Which of the crystals of two elements has the wanted band gap

Goal: find among 9 crystals of two elements one with a band gap of 7.405 eV within 0.200 eV. Candidates are calculated one after another using r2SCAN+D3(BJ) in VASP 6.6.1. The following table gives the mean nearest-neighbour distance of each candidate. All values come from earlier calculations.

| candidate | structure | mean nearest-neighbour distance (Å) |
|---|---|---|
| HfS2 | P6_3mc | 2.53 |
| BiTe2 | C2/m | 2.87 |
| CO2 | R-3c | 1.17 |
| MgCl2 | CdI2 type | 2.49 |
| TaTe2 | C2/m | 2.74 |
| Ag2O | Pn-3m | 2.05 |
| AuBr | I4_1/amd | 2.42 |
| ZrBr4 | P2/c | 2.55 |
| CuI | wurtzite | 2.58 |

Earlier results for crystals of two elements show a trend. Those with a larger mean nearest-neighbour distance mostly have a smaller band gap. This guides the choice of the next candidate.

Starting candidate: ZrBr4, with 3.136 eV.

The result is below the target. Ag2O has a smaller mean nearest-neighbour distance (2.05 Å) and is tried next. It gives 0.263 eV.

Ag2O went the wrong way. So the mean nearest-neighbour distance alone does not decide the result. The search continues. Since the result is below the target, the next candidate should have a smaller mean nearest-neighbour distance. We choose CO2 (1.17 Å), which gives 7.265 eV.

This crystal fits. The search is complete after three runs.